**Which of the crystals that contain magnesium reaches a target band gap**

To identify which of 11 crystals that contain magnesium has a band gap of 3.44 eV within 0.30 eV, we calculate the candidates one at a time with PBEsol in Quantum ESPRESSO. The structures come from a prior relaxation with r2SCAN.

The table below lists the mean atomic mass of each candidate, which is known beforehand.

| candidate | structure | mean atomic mass (u) |
|---|---|---|
| Mg3HgSe2S2 | Cm | 61.9 |
| SrMgC2O6 | Pmc2_1 | 23.2 |
| La2MgAu2Sn | P3m1 | 135.8 |
| Sr2CaMgC4O12 | Pm | 24.0 |
| MgF2 | fluorite | 20.8 |
| MgSiSnO5 | Amm2 | 31.4 |
| MgF2 | rutile | 20.8 |
| Y2MgAu2Sn | P3m1 | 119.1 |
| MgIn4CdS8 | F-43m | 60.9 |
| MgZnIN | R3m | 57.6 |
| Mg5ZnO6 | P4/mmm | 23.6 |

Among crystals that contain magnesium, a higher mean atomic mass mostly goes with a smaller band gap in earlier results. We use this trend to choose the next candidate. Starting with La2MgAu2Sn, we find a band gap of 0.00 eV. To bring the value up, we select Mg3HgSe2S2, whose mean atomic mass of 61.9 u is lower, and obtain 1.22 eV. Since the result is too low, the next candidate has a lower mean atomic mass. For Sr2CaMgC4O12 (24.0 u), we obtain 4.50 eV. The straight line through the last two results meets the target at a mean atomic mass of about 36.2 u, so MgSiSnO5, with 31.4 u, comes next. It gives 2.43 eV. Search terminated without result. From the results so far and the search rule, the sought crystal should have a mean atomic mass between 24.0 u and 31.4 u. None of the untried candidates falls in this interval. Closest value obtained: 2.43 eV, for MgSiSnO5.